We now ask which of 9 crystals that contain gallium has a mean nearest-neighbour distance of 2.4997 Å, within 0.0200 Å. The mean nearest-neighbour distance is calculated with PET-OMat-S+D3(BJ) in UPET 0.3.1, one candidate at a time.

We already know the mean atomic mass of each crystal, and the table gives these values.

\begin{tabular}{lrr}
\hline
candidate & structure & mean atomic mass (u) \\
\hline
Al2Ga4Se3S3 & Cm & 55 \\
GaIn2Sb3 & Cmc2\_1 & 111 \\
NbGaO4 & I-4m2 & 38 \\
Sc6Ga2InN9 & P-31m & 36 \\
GaIn3S4 & Cm & 68 \\
GaInS2 & P-3m1 & 62 \\
GaP & wurtzite & 50 \\
Ga2O3 & C2/m & 37 \\
GaInAs2 & Pmc2\_1 & 84 \\
\hline
\end{tabular}

To choose among the candidates, we use a trend seen in earlier results for crystals that contain gallium: those with a higher mean atomic mass mostly show a larger mean nearest-neighbour distance. We begin with NbGaO4, which gives 1.9819 Å. We are below the target, and a crystal with a higher mean atomic mass comes next: GaInAs2, at 84 u. Its result is 2.5082 Å. The result lies within the tolerance, which makes this the crystal sought. No further candidates need to be checked.